Target for this search: a gap between filled and empty levels of 0.173 eV, within 0.040 eV, among 11 nitrogen-doped crystals that contain oxygen. Candidates are calculated in turn with PBEsol in GPAW 26.7.0. Listed here is change in volume per atom for the candidates, as found in earlier calculations.

```
candidate  crystal structure                     defect  change in volume (%)
HfSnO4                  Cmmm  N-doped, cell of 24 atoms                   1.1
SiO2                      P1  N-doped, cell of 24 atoms                   1.1
ZrO2                P4_2/nmc  N-doped, cell of 24 atoms                   0.7
Cu2O                   Pn-3m  N-doped, cell of 24 atoms                  -0.5
Ba2SiO4                 Pnma  N-doped, cell of 28 atoms                   0.6
HfO2                P4_2/mnm  N-doped, cell of 24 atoms                   0.8
Ge3SnO8                 Cmmm  N-doped, cell of 24 atoms                   0.9
Pt2GeCO2                  Pc  N-doped, cell of 24 atoms                   0.5
Si3GeO8                 C2/m  N-doped, cell of 36 atoms                   0.6
MgZn4O5                   Cm  N-doped, cell of 30 atoms                  -0.1
Zr2HfGeO8                I-4  N-doped, cell of 24 atoms                   1.3
```

For nitrogen-doped crystals that contain oxygen, earlier results indicate that gap between filled and empty levels is mostly larger where change in volume per atom is larger. The search uses this to pick candidates.

For the first candidate, N-doped HfSnO4, the gap between filled and empty levels comes out at 0.801 eV. Too high. Next is N-doped Pt2GeCO2, whose change in volume per atom of 0.5 % is smaller, with a result of 0.000 eV. Too low. Next is N-doped ZrO2, whose change in volume per atom of 0.7 % is larger, with a result of 0.175 eV. That matches 0.173 eV closely enough, so the search stops after three runs.